Runs with rigid-ion Morse in LAMMPS are used to pin down the pressure at which the lattice parameter c of Mg3Al2O6 (R3m) equals 40.6757 Å, to within 0.0400 Å. For reference, the available settings are 0, 4, 8 and 12 GPa, and no others.

Starting at 0 GPa, the result is 41.2493 Å.

Current result too high. Physically, pressure usually shortens the lattice parameters. That points towards 8 GPa, which returns 40.6915 Å. That is within the tolerance of the target, so the search stops here after two runs.